This section determines, by calculation with PET-OMat-S in UPET, the share of Sb replaced by As that gives InAlSb2 (P-4m2) a volume per atom of 31.37 Å³ to within 0.30 Å³. At settings other than 0, 25, 50, 75 and 100 %, no runs could be done.

The first run, at 50 %, gives 29.68 Å³. As the value is too low and its dependence on the setting is not yet known, a second calculation is performed at 25 %. It yields 31.36 Å³. With this value the tolerance is met, and the search is complete.